# Searching crystals that contain phosphorus for a crystal with a wanted density of states near the Fermi level

Using the unnamed code with rVV10, we calculate the density of states near the Fermi level of 11 crystals that contain phosphorus, one at a time, until one reaches 0.588 states/eV per atom within 0.010 states/eV per atom. We start from the mean nearest-neighbour distance of the candidates, as found in earlier calculations.

```
candidate  structure  mean nearest-neighbour distance (Å)
ScBP2          P-3m1                                 2.27
Mn2SbPSe6         R3                                 2.46
CdSiP2          P3m1                                 2.32
MoPBr          P-6m2                                 2.58
YInP2         P4/mmm                                 2.82
ScInP2        P4/mmm                                 2.72
MnPSe3          C2/m                                 2.34
AlBP2           P3m1                                 2.13
MnFePBr         Pmm2                                 2.34
InSnPBr          R3m                                 2.90
TiInP2        P4/mmm                                 2.62
```

In earlier results for crystals that contain phosphorus, candidates with a larger mean nearest-neighbour distance were mostly those with a higher density of states near the Fermi level. This informs which one we try next.

1. The first result, for MnPSe3, is 0.312 states/eV per atom.
2. The value is too low, and TiInP2, having a larger mean nearest-neighbour distance of 2.62 Å, is therefore examined. It gives 0.584 states/eV per atom.

With this result the crystal meets the target of 0.588 states/eV per atom, and we stop after two runs.